The question is which of 9 crystals that contain cadmium comes within 0.06 eV of a minimum direct gap of 0.41 eV. Calculations with WC in GPAW check one candidate at a time. Structure relaxation precedes these calculations and uses HSE06.

The mean atomic mass of each candidate, known beforehand, appears below.

```
candidate	mean atomic mass (u)
Cd6SeS5 (P-62m)	76
ZnCdSi2As4 (I-4)	67
Mg5CdS6 (C2/m)	36
CdTiO3 (I4/mcm)	42
Mg2ZnCdSe4 (I-42m)	68
CdPb5S6 (C2/m)	112
CdSe (zinc blende)	96
CdSn5S6 (C2/m)	75
Cd2SiSnP4 (I-4)	62
```

Earlier results for crystals that contain cadmium show a trend: as the mean atomic mass grows, the minimum direct gap mostly falls. This trend steers the choice of the next candidate. For ZnCdSi2As4, the first candidate, the calculation gives 0.74 eV. Since the value is too high, we choose Cd6SeS5, whose mean atomic mass is higher at 76 u. Its result is 0.34 eV. By a straight line through the last two results, the target lies near a mean atomic mass of 74 u. Closest among those left is CdSn5S6 with 75 u, and it gives 0.37 eV. That is within the tolerance, so this crystal is the one sought. The search stops here.